## Which biaxial strain in the (001) plane gives GaAlAs2 (P-4m2) the desired maximum zone-centre phonon frequency without LO shift

We seek the biaxial strain in the (001) plane that brings the maximum zone-centre phonon frequency without LO shift of GaAlAs2 (P-4m2) to 346.2 cm⁻¹. The tolerance is 1.0 cm⁻¹. Calculations use PBE in VASP. Calculations are available only at -2, -1, 0, +1 and +2 %.

A first run at 0 % yields 357.9 cm⁻¹. The value lies above the target. A second run, at +2 %, gives 346.5 cm⁻¹ and shows the direction. The tolerance is met, and the search ends here.